### Screening crystals that contain magnesium by maximum zone-centre phonon frequency without LO shift

Problem: which of 14 crystals that contain magnesium has a maximum zone-centre phonon frequency without LO shift of 244.1 cm⁻¹, within 20.0 cm⁻¹? The maximum zone-centre phonon frequency without LO shift is calculated with PBEsol in VASP, one candidate at a time.

The candidates, with their known mean atomic mass:

\begin{tabular}{lr}
\hline
candidate & mean atomic mass (u) \\
\hline
Mg4Te3Se (P3m1) & 69.9 \\
Mg3HgF8 (Pmmm) & 35.5 \\
MgSn3 (Cu3Au type) & 95.1 \\
MgAlGaO4 (R3m) & 26.4 \\
MgTeO4 (Cmcm) & 36.0 \\
KMg2Ga (F-43m) & 39.4 \\
MgZnCd2Te4 (P3m1) & 103.1 \\
MgHgBi (P4/nmm) & 144.6 \\
MgHgS2 (P3m1) & 72.3 \\
MgScAu2 (Heusler) & 115.8 \\
LiMgAuSn (F-43m) & 86.7 \\
MgAl (Fd-3m) & 25.6 \\
MgZn2Cd3S6 (P3m1) & 57.1 \\
Mg3CdTe4 (Cm) & 87.0 \\
\hline
\end{tabular}

In earlier results for crystals that contain magnesium, the mean atomic mass and the maximum zone-centre phonon frequency without LO shift mostly move in opposite directions: a higher mean atomic mass, a lower maximum zone-centre phonon frequency without LO shift. This trend guides the search among the candidates.

LiMgAuSn is calculated first and gives 302.8 cm⁻¹.

The value is above the target. The next candidate, MgZnCd2Te4, has a higher mean atomic mass of 103.1 u and yields 266.6 cm⁻¹.

Fitting a straight line to the last two results gives a mean atomic mass of roughly 113.3 u. Of those left, MgScAu2 (115.8 u) is nearest, and its value is 251.6 cm⁻¹.

The tolerance is met, and the search ends with this crystal.